Matching a wanted shear modulus within a set of crystals that contain potassium

We search 8 crystals that contain potassium for a shear modulus of 7.88 GPa, within 0.40 GPa, running PBEsol in Quantum ESPRESSO 7.5 for one candidate at a time.

We start from the volume per atom of each candidate, known from earlier calculations:

```
candidate	structure	volume per atom (Å³)
K4HCl3	Pm-3m	28.95
K2Li2SeS	Imma	22.27
K4HBr3	Pm-3m	33.02
RbK3Br4	Pm-3m	36.23
RbK3H4	Pm-3m	22.85
K2MgF4	I4/mmm	14.69
KLiS	P4/nmm	20.87
K4HF3	Pm-3m	18.98
```

We choose candidates with one rule in mind: in earlier results for crystals that contain potassium, those with a larger volume per atom mostly had a lower shear modulus. The calculation for K4HCl3, our first candidate, gives a shear modulus of 10.27 GPa. That result is too high, so a crystal with a larger volume per atom comes next: K4HBr3, whose volume per atom is 33.02 Å³. It gives 8.60 GPa. Drawing a straight line through the two latest results gives a volume per atom of about 34.77 Å³. We take RbK3Br4, at 36.23 Å³ the closest of those left, and get 7.86 GPa. The result is close enough to 7.88 GPa, so we have found the crystal we were after.